## Selecting one of the crystals that contain fluorine by its longitudinal speed of sound

With SevenNet-l3i5 in SevenNet, 8 crystals that contain fluorine are calculated one at a time until a longitudinal speed of sound within 0.080 km/s of 3.391 km/s is found. Earlier calculations give the following values of volume per atom for the candidates.

| candidate | volume per atom (Å³) |
|---|---|
| Ge2OF5 (C2/m) | 12.0 |
| Nb4TlO5F (P4/mmm) | 14.0 |
| CaCdF4 (C2/m) | 13.9 |
| RbBiF4 (R-3m) | 18.9 |
| YAl3F12 (Im-3m) | 14.3 |
| BaAlGaO3F2 (P-62c) | 13.6 |
| CsBiF4 (R-3m) | 20.4 |
| KBiF4 (R-3m) | 17.7 |

For crystals that contain fluorine, previous results show that the longitudinal speed of sound is mostly lower where the volume per atom is larger. The next candidate is chosen with this in mind.

The first candidate is KBiF4, and its longitudinal speed of sound comes out at 3.700 km/s.

Above target. Next: RbBiF4, larger volume per atom (18.9 Å³). Result: 3.506 km/s.

Linear estimate from the last two results: a volume per atom of about 19.6 Å³. The closest candidate left is CsBiF4, at 20.4 Å³, which gives 3.373 km/s.

The crystal sought has thus been found, and the search is complete.